What strain along [0001] under uniaxial stress gives LiAgCl2 (R-3m) the volume per atom we want?

We want the strain along [0001] under uniaxial stress at which LiAgCl2 (R-3m) has a volume per atom of 19.234 Å³, to within 0.004 Å³, and we find it with PBE+D3 calculations in SIESTA. The choice is limited to the settings that can actually be calculated, namely -1, -0.5, 0, +0.5 and +1 %.

The search opens at -1 %, with a result of 19.198 Å³.

The value so far is too low. Since stretching a crystal usually gives it more volume, the next setting to try is 0 %, which gives 19.243 Å³.

Since the runs at -1 % and 0 % bracket the target, we try -0.5 %, which lies between them, and get 19.221 Å³.

No setting hits the target. The target of 19.234 Å³ lies between the results for -0.5 % and 0 %, two neighbouring settings, yet neither comes within the tolerance. The closest is 0 %, at 19.243 Å³. A straight line between the two results would reach the target at about -0.20 %.